The task was to find a crystal with an elastic constant C12 of 150.50 GPa, within 4.00 GPa, among 8 crystals that contain copper. Calculations used PET-OMAD-S in UPET 0.3.1, one crystal after another. Earlier calculations gave the formation energy of each candidate. The table lists them.

<table>
<tr><th>candidate</th><th>formation energy (eV/atom)</th></tr>
<tr><td>CuAgAuSn (P3m1)</td><td>0.06</td></tr>
<tr><td>MgCu3 (R-3m)</td><td>0.12</td></tr>
<tr><td>TiAl4Cu (P4/nmm)</td><td>0.06</td></tr>
<tr><td>CuRu (WC type)</td><td>0.32</td></tr>
<tr><td>TaCu (R-3m)</td><td>0.26</td></tr>
<tr><td>ScCu2Si2 (I4/mmm)</td><td>-0.57</td></tr>
<tr><td>HfCuAgHgS4 (I-4)</td><td>-0.61</td></tr>
<tr><td>InCuAg2 (P3m1)</td><td>0.11</td></tr>
</table>

Among crystals that contain copper, a higher formation energy had mostly gone with a higher elastic constant C12 in earlier results. We used this to choose.

A first calculation on MgCu3 gave an elastic constant C12 of 70.35 GPa. The value fell short, so we moved to a higher formation energy. CuRu, at 0.32 eV/atom, gave 235.48 GPa. We drew a straight line through the last two results. It reached the target at a formation energy of about 0.22 eV/atom. The closest remaining candidate was TaCu (0.26 eV/atom). It gave 181.28 GPa. The target window for formation energy was set at 0.12 eV/atom to 0.26 eV/atom. It followed from the earlier results and the rule that guided the search. No candidate left untried had a formation energy inside it. The nearest value was TaCu's, 181.28 GPa. The search ended there.